Candidates among crystals of space group P4mm with a prescribed formation energy

Among 9 crystals of space group P4mm, a crystal with a formation energy of -1.177 eV/atom, within 0.030 eV/atom, is sought. Calculations with PBE+D3 in SIESTA 5.4.2 are carried out for one candidate after another.

The following table lists the candidates together with their mean nearest-neighbour distance, taken from earlier calculations.

```
candidate   mean nearest-neighbour distance (Å)
Na2Ag2TeSe                                 2.91
In2IBrO2                                   2.56
K2Ag2TeSe                                  3.05
MgSnO2                                     2.09
Li2Ag2TeSe                                 2.74
Bi2IBrO2                                   2.69
As2IBrO2                                   2.48
CdSnO2                                     2.24
Sb2IBrO2                                   2.62
```

For crystals of space group P4mm, earlier results indicate that the mean nearest-neighbour distance and the formation energy mostly rise together. Candidates were therefore chosen on this basis.

MgSnO2 is calculated first. A formation energy of -1.856 eV/atom is obtained. Since the value is too low, a candidate with a larger mean nearest-neighbour distance is chosen. In2IBrO2 (2.56 Å) gives -1.179 eV/atom. The target -1.177 eV/atom is thereby met, so this crystal was taken as the one looked for.